# Minimum direct gap of KBrO3 (R3m) as a function of thickness of a film with (11-20) faces

Search log for KBrO3 (R3m): which thickness of a film with (11-20) faces gives a minimum direct gap of 3.826 eV, with a tolerance of 0.020 eV? Each point is a PBEsol+D3 calculation in SIESTA 5.4.2. Before these calculations, all crystal structures had been relaxed with r2SCAN. Runs can be done at 8.9, 11.8, 14.8 and 17.8 Å only.

At 14.8 Å, the first calculation returns 3.887 eV. Above target so far. To find out which way to go, the next run is at 11.8 Å and gives 4.012 eV. Next comes 17.8 Å, on the other side, because the previous step led away from the target. It yields 3.821 eV. Close enough to 3.826 eV. Done after three runs.